The target was a density of 5.636 g/cm³, within 0.007 g/cm³, for ZnTe (zinc blende), to be reached by choosing the biaxial strain in the (001) plane. The calculations were done with PBE+D3(BJ) in Quantum ESPRESSO 7.5. The calculations could be set up only at the following settings: -0.8, 0, +0.8 and +1.6 %.

The search began at +0.8 %, which gave 5.650 g/cm³.

At this point the result was too high. It is known that stretching a crystal usually lowers its density, so the search moved to +1.6 %. This gave 5.616 g/cm³. The search ended without a match. Settings +0.8 % and +1.6 % are neighbours, and their results bracketed 5.636 g/cm³, yet both fell outside the tolerance. +0.8 % came closest at 5.650 g/cm³, and linear interpolation placed the target near +1.13 %.